Calculations with PET-OMat-S in UPET 0.3.1 are carried out at several values of the biaxial strain in the (001) plane until the density of TaWMo2P4 (Amm2) lies within 0.02 g/cm³ of 9.27 g/cm³. Runs can be performed only at -1, 0, +1 and +2 %.

The search begins at 0 %, which gives 9.49 g/cm³.

Given that stretching a crystal usually lowers its density, a value that is too high points towards +2 %. The run at that setting gives 9.26 g/cm³. That result lies within the tolerance, and the search is complete.